### Finding the thickness of a film with (110) faces that gives ZnBeTe2 (I-42d) the wanted ionisation energy

At which thickness of a film with (110) faces does ZnBeTe2 (I-42d) have an ionisation energy of 6.11 eV? We accept a deviation of 0.02 eV. The calculations use HSE06 in VASP. You can run the calculation at 4.1, 6.2, 8.3 and 10.3 Å, but at no other setting.

At 10.3 Å, the first run gives 5.75 eV. The first setting was at the edge of the range. Its result is too low. The remaining settings all lie on one side of it. Next comes 6.2 Å, which gives 5.89 eV. The result moved toward the target but did not reach it. So we go on to 4.1 Å and get 6.11 eV. That meets the target of 6.11 eV. No more runs are needed.